Using PBE0@PBE in GPAW 26.7.0, we determined the biaxial strain in the (100) plane required for the band gap of CaMgF4 (P4/mmm) to equal 9.041 eV within 0.010 eV. The geometries were taken from earlier relaxations performed with PBE. Runs are available at -2, -1, 0, +1 and +2 % and at no other settings.

An initial calculation at 0 % returned 9.139 eV. With the value too high and only one run available, the direction was uncertain, so a second calculation was carried out at -1 %. It gave 9.198 eV. The last two results, joined by a straight line, point to about +1.7 %. A calculation at the nearest available setting, +2 %, gave 8.960 eV. A straight line through the last two points reaches the target at about +1.0 %. The nearest available setting is +1 %, which gave 9.043 eV. The result is within the tolerance, and no further runs were needed. In total the search took four runs.